## Which shear strain between [110] and [001] gives Sr2H2BrCl (P4mm) the mean nearest-neighbour distance we want

The question here is at which shear strain between [110] and [001] the mean nearest-neighbour distance of Sr2H2BrCl (P4mm) reaches 2.649 Å, within 0.002 Å. We answer it with PBEsol calculations in VASP. Runs can only be done at the following settings: 0, +2.25, +4.5 and +6.75 %.

At +6.75 %, the first calculation gives 2.636 Å. The first run already used the setting at one end of the range, and the result came out too low. That leaves only the settings on one side, so the next run uses +2.25 %, which gives 2.664 Å. A linear estimate from the last two runs gives about +4.7 %. The nearest setting we can use is +4.5 %, and it gives 2.650 Å. That lands within the tolerance, so we are done after three runs.